Among 13 crystals of three elements, we look for an elastic constant C33 of 56.18 GPa within 10.00 GPa. Candidates are run one after another, with MACE-MPA-0 in MACE. The table lists the volume per atom of each candidate from earlier calculations.

| candidate | volume per atom (Å³) |
|---|---|
| Al4NiPt (I422) | 15.208 |
| TaPO5 (P4/nmm) | 12.248 |
| FeCo2Ni4 (R-3m) | 11.119 |
| LiTiO2 (R-3m) | 9.376 |
| NbCo2Rh (P4/mmm) | 13.147 |
| Ga2AsP (R-3m) | 17.812 |
| Li2GeC (P6_3/mmc) | 12.344 |
| Ca2MgO3 (P-3m1) | 12.574 |
| Ga5SbP4 (I-4) | 22.400 |
| BaSnTe2 (R-3m) | 38.417 |
| Si14GePb (P-42m) | 21.659 |
| Cr3ReSi4 (R3) | 12.964 |
| Y3C2I (P-3m1) | 21.452 |

We use a trend from earlier results for crystals of three elements: where the volume per atom is larger, the elastic constant C33 is mostly lower.

We start with Ga5SbP4, which gives 118.85 GPa. Above target. BaSnTe2 has a larger volume per atom, 38.417 Å³, and gives 53.04 GPa. This crystal is the one we were looking for.